Problem: determine the biaxial strain in the (111) plane that gives CdTe (zinc blende) an in-plane stress of 1.43 GPa ± 0.10 GPa. Method: PBEsol, as run in VASP 6.6.1. Runs can be carried out at -2, -1, +1 and +2 %, and at no other setting.

The search starts at −1 %. The result there is −0.74 GPa. The current value is too low, and more stretching needs more tensile stress. Accordingly, +2 % is chosen next. It gives 1.39 GPa. The target is reached within the tolerance after two runs, and the search ends here.